The question for this entry: at which pressure does the density of TaNbO4 (Cmmm) reach 8.079 g/cm³, within 0.010 g/cm³? We answer it with PBEsol calculations in VASP 6.6.1. The setup allows runs at 0, 2.5, 5 and 10 GPa and at nothing in between.

A first calculation at 0 GPa yields 8.008 g/cm³.

Our last value was too low, and since pressure raises the density, we know where to look next. The run at 5 GPa gives 8.156 g/cm³.

A linear estimate from the last two runs points to about 2.4 GPa. We run at the closest available setting, 2.5 GPa, and get 8.083 g/cm³.

That is close enough to 8.079 g/cm³ to count, so the search ends after three runs.